The task is to find the biaxial strain in the (001) plane at which Si11C (Pm) has a mean nearest-neighbour distance of 2.2340 Å, within 0.0010 Å. I use MACE-MPA-0 calculations in MACE for it. The available runs cover -1, -0.5, 0, +0.5 and +1 %, with nothing in between.

My first run is at 0 %. It gives 2.2227 Å. So far the value comes out too low. I choose +1 % next because stretching a crystal usually moves its atoms apart, and it gives 2.2334 Å. This meets the target 2.2340 Å within the tolerance, so no further runs are needed.